## Finding the biaxial strain in the (0001) plane that gives Al4Te2SeS (P3m1) a wanted mean nearest-neighbour distance

Calculations with PBE+D3(BJ) in VASP 6.6.1 are used to determine the biaxial strain in the (0001) plane at which the mean nearest-neighbour distance of Al4Te2SeS (P3m1) comes to 2.4942 Å, within a tolerance of 0.0020 Å. The settings available for the runs are limited to -3, -1.5, 0, +1.5 and +3 %.

The search opens with a run at 0 %, and the result is 2.5184 Å. The result up to this point is too high. It is known that stretching a crystal usually moves its atoms apart, so the setting has to be shifted accordingly, and with -1.5 % the calculation gives 2.5064 Å. A straight line through the last two runs reaches the target at about -3.0 %. The nearest available setting is -3 %, and there the result is 2.4948 Å. This lies within the tolerance of the target, so the search ends here.